Finding the pressure that gives AlB3N4 (P-6m2) a target volume per atom

At which pressure does the volume per atom of AlB3N4 (P-6m2) come to 10.060 Å³, within 0.090 Å³? Calculations with rev-vdW-DF2 in VASP answer the question. A run is possible at 0, 2, 4, 6 and 8 GPa, and at no setting in between or beyond.

Starting at 8 GPa, the calculation gives 8.375 Å³. So far the result is too low. Because pressure lowers the volume per atom, the next run uses 6 GPa and obtains 8.589 Å³. That step points the right way but falls short, so we go further, to 2 GPa, which yields 9.280 Å³. The last step goes the right way but not far enough, so the next run moves on to 0 GPa. It gives 10.092 Å³. This lies within the tolerance, so the search stops.